Finding the strain along [100] under uniaxial stress that gives WMo3Te8 (Imm2) a chosen density

This section looks for the strain along [100] under uniaxial stress at which the density of WMo3Te8 (Imm2) comes to 8.176 g/cm³ (to within 0.006 g/cm³). The calculations use rev-vdW-DF2 in VASP. Calculations can be run only at the following settings: -2.4, -1.6, -0.8 and 0 %.

The search starts at -2.4 %. The result there is 8.258 g/cm³. The value so far is too high. Since stretching a crystal usually lowers its density, the next setting to try is -0.8 %, which gives 8.179 g/cm³. The value lies inside the tolerance, so the search finishes with two runs.